On the formation energy of crystals that contain antimony and the search for a target value

To identify which of 15 crystals that contain antimony has a formation energy of −0.331 eV/atom within 0.010 eV/atom, we compute the formation energy of individual candidates sequentially with PET-OMAD-S+D3(BJ) in UPET. The volume per atom of each candidate, known from earlier calculations, is listed below.

| candidate | structure | volume per atom (Å³) |
|---|---|---|
| In5SbP4 | R3m | 26.23 |
| BiSb3Se6 | R3m | 25.25 |
| AlIn3Sb2As2 | Fmm2 | 28.85 |
| In6Sb2AsP3 | P31m | 27.80 |
| Al5SbAs2P2 | I-4m2 | 22.34 |
| Al3GaSb2As2 | Pm | 24.88 |
| CdSb | Pbca | 26.97 |
| BiSb3Te2Se4 | R3m | 26.84 |
| Al2InSb2As | I-4m2 | 27.62 |
| Al2GaIn3Sb6 | Cm | 30.55 |
| InAlSb2 | P-4m2 | 30.59 |
| BiSbTe3 | C2/m | 30.58 |
| GaInSbAs | P3m1 | 27.42 |
| GaIn5Sb6 | P3m1 | 32.36 |
| GaIn2Sb2As | Imm2 | 29.22 |

Earlier results for crystals that contain antimony show that those with a larger volume per atom mostly also have a higher formation energy. This tendency guides the choice of candidates.

Calculation of the formation energy of In5SbP4, the first candidate, gives −0.090 eV/atom. With the result too high, Al5SbAs2P2 is selected for its smaller volume per atom (22.34 Å³). Its calculated value is −0.330 eV/atom. This identifies the crystal sought, and no further candidates need to be examined.